### Minimum direct gap across crystals that contain tantalum

Using PBE in Quantum ESPRESSO 7.5, candidates from 13 crystals that contain tantalum are calculated one after the other until one has a minimum direct gap within 0.10 eV of 4.27 eV.

From earlier runs, the formation energy of each candidate is as follows.

| candidate | formation energy (eV/atom) |
|---|---|
| LiTa2AgO6 (Cmmm) | -2.29 |
| Li2TaNbO6 (Amm2) | -2.52 |
| Cs2TaAgS4 (Fddd) | -1.11 |
| LaLuTa2O8 (C2) | -3.23 |
| TaNbAg2O6 (C2) | -1.94 |
| ZrTa2CdO8 (Cm) | -2.62 |
| TaFeSb (half-Heusler) | -0.27 |
| TaAlO4 (Cmc2_1) | -2.69 |
| TaAlO4 (I4_1/a) | -2.84 |
| LuTa2AlO8 (P2) | -3.06 |
| Ba2ScTaO6 (P4/mmm) | -3.13 |
| K2TaAgS4 (Fddd) | -1.05 |
| TaNbH2O6 (R-3) | -1.91 |

Previous data on crystals that contain tantalum link a higher formation energy to a smaller minimum direct gap in most cases, and that steers which candidate comes next.

For ZrTa2CdO8, the first candidate, the calculated minimum direct gap is 3.38 eV.

Too low. Next is LaLuTa2O8, which has a lower formation energy (-3.23 eV/atom), giving 4.21 eV.

That matches the target within tolerance, and the search ends with this crystal.